The question was which of 12 crystals of space group C2 has a formation energy of -2.3560 eV/atom, within 0.0900 eV/atom. We calculated the formation energy for one candidate at a time with LDA in CP2K. For each candidate, the mean atomic mass was known beforehand:

| candidate | mean atomic mass (u) |
|---|---|
| Al3Ag5 | 77.54 |
| Mg8S3O5 | 23.16 |
| Ga2In4Sb3P3 | 88.08 |
| Cd2AsP3 | 65.44 |
| Ga2In4Sb3As3 | 99.06 |
| SnSiO4 | 35.13 |
| Sn4Pb6Te6Se3S | 137.63 |
| Cd2As3P | 80.09 |
| Al2Ag2Se3S | 67.33 |
| BPS2O2 | 22.98 |
| Si3Ge2SnN8 | 32.88 |
| B3AsO6 | 20.33 |

The choice followed earlier results for crystals of space group C2, in which a higher mean atomic mass was mostly accompanied by a higher formation energy. The search began with Al2Ag2Se3S. Its formation energy was -0.6622 eV/atom. Since the result was too high, we chose B3AsO6, with a lower mean atomic mass (20.33 u). Its result was -2.3062 eV/atom. This crystal met -2.3560 eV/atom, which ended the search after two runs.